We searched for the strain along [001] under uniaxial stress that brings the effective hole mass of Sc2Cd3SnO8 (Cm) to 3.83 mₑ within 0.03 mₑ, calculating each setting with r2SCAN in VASP. The available runs are restricted to 0, +1, +2 and +3 %, and intermediate settings were not computed.

At 0 %, the starting point, the result is 3.53 mₑ. With the first run at an extreme setting giving too low a value, there was only one way to go, and +2 % was run next, giving 3.81 mₑ. That is close enough to the target, 3.83 mₑ, and the search stops here after two runs.